The aim is to find, among 15 crystals of two elements, one with a density of 6.288 g/cm³, within 0.400 g/cm³. Candidates are calculated one by one with PBEsol+D3 in VASP.

The mean atomic mass of each candidate is already known:

```
candidate    structure  mean atomic mass (u)
LaTe         rock salt                133.25
MgB2       cubic Laves                 15.31
InAs       zinc blende                 94.87
MoSe2         P6_3/mmc                 84.63
PbSe         rock salt                143.09
NiO          rock salt                 37.35
LaRu2      cubic Laves                113.68
PdPt              R-3m                150.75
InPd         CsCl type                110.62
TiSi2             Fddd                 34.68
YSb          rock salt                105.33
HfC          rock salt                 95.25
CaNi2      cubic Laves                 52.49
GaP        zinc blende                 50.35
NiSb         NiAs type                 90.23
```

Among crystals of two elements, a higher mean atomic mass has mostly gone with a higher density in earlier results. The choice follows this trend. First: MoSe2. Result: 7.300 g/cm³. That is too high, so the next candidate has a lower mean atomic mass: CaNi2, at 52.49 u. It gives 6.168 g/cm³. A match. Search finished after two runs.